Finding the thickness of a film with (100) faces that gives BaLi2GeS4 (I-42m) a chosen electron affinity

Let's find the thickness of a film with (100) faces at which the electron affinity of BaLi2GeS4 (I-42m) hits 3.2 eV, within 0.1 eV. We use the unnamed code with r2SCAN for each run. The settings we can run are 6.7, 10, 13.4 and 16.7 Å, and those are the only ones available to us.

At 16.7 Å, our first calculation comes out at 3.8 eV. Starting at the edge of the available settings gave a value above what we want. Nothing lies past that edge, so the search can only continue inward, with 13.4 Å. That run gives 3.7 eV. Closer, but not there yet. Going further, to 10 Å, gives 3.6 eV. We keep going in the same direction, to 6.7 Å, since the last step didn't reach the target. The result is 3.2 eV. That is within the tolerance, and the search stops after four runs.

Every run mentioned so far appears in the table below, earliest first.

| thickness (Å) | electron affinity (eV) |
|---|---|
| 16.7 | 3.8 |
| 13.4 | 3.7 |
| 10 | 3.6 |
| 6.7 | 3.2 |